The aim of this search is to identify, among 9 crystals of three elements, one whose refractive index at 589 nm with excitons equals 2.6 to within 0.1. Each candidate was calculated individually with VASP at the HSE06+BSE level. The atomic positions and cell parameters used were those obtained from a previous r2SCAN+D3(BJ) relaxation.

The following table gives the known mean atomic mass for every candidate.

```
candidate  structure  mean atomic mass (u)
GaH2N           P3m1                  21.4
CuC2N3          Cmcm                  21.6
LiC2N3          Cmcm                  12.2
ZnH6C2        P2_1/c                  10.6
AgC2N3          Cmcm                  29.0
InH2N           P3m1                  32.7
ZrMo2O8         C2/m                  37.4
AlH2N           P3m1                  10.8
AuC2N3          Cmcm                  43.8
```

Among crystals of three elements, a higher mean atomic mass has in earlier results mostly gone with a higher refractive index at 589 nm with excitons. The selection of candidates was guided accordingly.

The first candidate is ZrMo2O8, for which the refractive index at 589 nm with excitons comes out at 2.3.

Since the result is too low, a candidate with a higher mean atomic mass was selected, namely AuC2N3 (43.8 u), which gives 2.6.

This crystal meets the requirement, and no further candidates were examined.